Finding the shear strain between [010] and [100] at which Ga4Ni3 (C2/m) reaches a target mean nearest-neighbour distance

The question is which shear strain between [010] and [100] gives Ga4Ni3 (C2/m) a mean nearest-neighbour distance of 2.3909 Å, with a tolerance of 0.0007 Å. PBEsol calculations in VASP 6.6.1 settle it. Only the settings 0, +1.5, +3 and +4.5 % are available for calculation, and no values in between can be run.

The search begins at +4.5 %, with a result of 2.3847 Å.

The opening run, at the extreme setting, gave a value below the target. That leaves settings on a single side, and +1.5 % came next, with a result of 2.3957 Å.

The last two runs, joined by a straight line, point to about +2.8 %. At +3 %, the nearest available setting, the result is 2.3912 Å.

Since the result is within the tolerance, the search ends.